**Finding a crystal with a required change in volume per atom among point defects in crystals that contain phosphorus**

In this example we ask which of 8 point defects in crystals that contain phosphorus has a change in volume per atom of -4.948 %, within 0.100 %. The change in volume per atom is calculated for one candidate at a time, using PBE+D3(BJ) in CP2K.

We start from earlier calculations, which provide the distance to the site's neighbours of each candidate. The following table summarizes them.

\begin{tabular}{lrrr}
\hline
candidate & crystal structure & defect & mean distance to neighbours (Å) \\
\hline
Al3AsP2 & C222 & 25\% Se & 2.529 \\
In5As2P3 & Cm & 11.1\% Sn & 2.758 \\
In4As3P & P-4m2 & Cd-doped, cell of 32 atoms & 2.606 \\
AlIn7As6P2 & Pm & 8.33\% Ge & 2.634 \\
Al3Ga3P2N4 & Cm & 25\% C & 1.966 \\
AlInP2 & R3m & 14.3\% Sn & 2.647 \\
Al4AsP3 & R3m & Ge-doped, cell of 32 atoms & 2.444 \\
In4AsP3 & Amm2 & Sb-doped, cell of 32 atoms & 2.758 \\
\hline
\end{tabular}

For point defects in crystals that contain phosphorus, earlier results suggest a simple rule: where the distance to the site's neighbours is larger, the change in volume per atom is mostly larger as well. We let this rule guide the search.

To begin with, we calculate AlInP2 with 14.3% Sn and find a change in volume per atom of 2.366 %. This is too high, so we next choose a crystal with a smaller distance to the site's neighbours: Al3Ga3P2N4 with 25% C, whose distance to the site's neighbours is 1.966 Å. It gives -5.013 %. With this result we have found the crystal we were looking for, and no further candidates need to be examined.